Using rev-vdW-DF2 in CP2K 2026.2, we search 11 crystals of three elements for one with an effective electron mass of 1.5 mₑ, allowing a deviation of 0.1 mₑ. Candidates are calculated one at a time.

We start from the band gap of each candidate, which earlier calculations have already provided:

```
candidate,structure,band gap (eV)
ZrSi5N8,I-4,3.282
LiGaS2,I-42d,2.750
PtSn3Se8,C2/m,0.293
SrHfO3,Imma,4.018
ZrSiO4,Pmc2_1,4.384
Ge5SnN8,I-4,1.079
Ge4Se3S,R3m,0.348
WMoSe4,P-6m2,0.892
PbSeO3,P2_1/m,2.753
Rb2Pd3Te4,Fddd,0.319
RbCdBr3,cubic perovskite,0.656
```

The choice of candidate is guided by earlier results for crystals of three elements, in which a larger band gap mostly came with a larger effective electron mass.

1. A first calculation for Ge5SnN8 gives 0.2 mₑ.
2. Too low. The next choice is ZrSiO4, with a larger band gap of 4.384 eV, and it yields 1.5 mₑ.

This crystal is the one we were looking for, so the search ends after two runs.